Search among crystals that contain indium for a given formation energy

Of 14 crystals that contain indium, the one whose formation energy equals -0.7145 eV/atom to within 0.0900 eV/atom is to be identified. Calculations are done singly, with HSE06 using VASP 6.6.1.

For each candidate, the volume per atom is available from earlier work and is summarised here.

```
candidate,volume per atom (Å³)
InCdAgSe3 (Cm),28.56
Al5InAs6 (P3m1),23.72
GaInSb2 (P3m1),31.90
AlInO3 (R3c),10.16
ZnIn2Se2S2 (Cmm2),25.90
ScInCu2S4 (P222_1),21.38
InSbF6 (R-3),17.57
GaInCd4Ag2Se8 (Amm2),27.84
AlGa3In6P10 (C2),23.43
In2BP3 (Imm2),20.05
InCd2AuSe4 (I-42m),28.32
GaInS2 (R3m),22.12
TaInO4 (P2/c),12.09
InSb (zinc blende),35.02
```

For crystals that contain indium, previous results indicate that the formation energy is mostly higher when the volume per atom is larger. This is used to order the candidates.

1. The first calculation, for TaInO4, yielded -2.4822 eV/atom.
2. The result falls short of the target. The next candidate is therefore GaInCd4Ag2Se8, whose volume per atom is larger at 27.84 Å³. Its result was -0.6598 eV/atom.

With a result of -0.6598 eV/atom, GaInCd4Ag2Se8 lies within the tolerance. In total, two runs were needed.